### Which of the crystals of four elements has the wanted formation energy?

The aim is to find, among 11 crystals of four elements, a crystal whose formation energy is −3.40 eV/atom within 0.10 eV/atom. We calculate one candidate after another, using MACE-MPA-0 in MACE 0.3.16. Earlier calculations provide the mean nearest-neighbour distance of every candidate. We collect them in the following table.

```
candidate,structure,mean nearest-neighbour distance (Å)
InAu9SnSb,P4mm,2.9985
Ca6SiCO2,Fm-3m,2.5324
YScAl2O6,Imm2,1.9533
Ca2ZrTiO6,Amm2,2.0117
KTiSn2O6,Amm2,2.0255
Cd3Ni2Pt2Sn3,Pm,2.6721
SrTi2SnO6,P4/mmm,2.1335
ZrHfNb2O8,C2/m,2.0835
Ca2MgP2O8,R-3m,1.6996
ScGa2BN4,Cm,1.7754
CdBiS2Br,C2/m,2.6720
```

To choose the next candidate, we rely on a trend seen in earlier results for crystals of four elements: a larger mean nearest-neighbour distance mostly comes with a higher formation energy.

For the first candidate, ZrHfNb2O8, the calculation gives −3.04 eV/atom. The result is above the target, so we pick a crystal with a smaller mean nearest-neighbour distance. YScAl2O6, at 1.9533 Å, gives −3.38 eV/atom. This is the crystal we were looking for, and the search ends here.